# Finding a target maximum zone-centre phonon frequency without LO shift among crystals that contain indium

Which of 13 crystals that contain indium has a maximum zone-centre phonon frequency without LO shift of 177.73 cm⁻¹, within 20.00 cm⁻¹? This is answered by calculating the maximum zone-centre phonon frequency without LO shift of one candidate at a time, with MACE-MPA-0 in MACE. Previous calculations provide the mean nearest-neighbour distance of each candidate. They are summarised in the table below.

| candidate | mean nearest-neighbour distance (Å) |
|---|---|
| In4CuAu (I422) | 2.873 |
| Ca2NdIn (Heusler) | 3.436 |
| Al3In2CuO8 (Cm) | 1.903 |
| In3NiAg (P3m1) | 2.746 |
| YSc2InN4 (P2/m) | 2.293 |
| Ga3In2As5 (I-4m2) | 2.543 |
| Sc3In2N5 (Immm) | 2.260 |
| In5As4N (R3m) | 2.522 |
| InAuPd3Sn (P3m1) | 2.774 |
| YAl2InO6 (R32) | 1.968 |
| ScAlInN3 (P3m1) | 2.188 |
| In5Sb2P3 (Cm) | 2.637 |
| In2CuSn3 (P6_3/mmc) | 2.868 |

Among crystals that contain indium, earlier results suggest that the maximum zone-centre phonon frequency without LO shift mostly falls as the mean nearest-neighbour distance rises. The search uses this to choose the next candidate. For the first candidate, YAl2InO6, the calculation gives 708.30 cm⁻¹. The last result is too high, so a crystal with a larger mean nearest-neighbour distance is next: In4CuAu, whose mean nearest-neighbour distance is 2.873 Å. It gives 163.42 cm⁻¹. This crystal fits the search, and no further candidates are needed.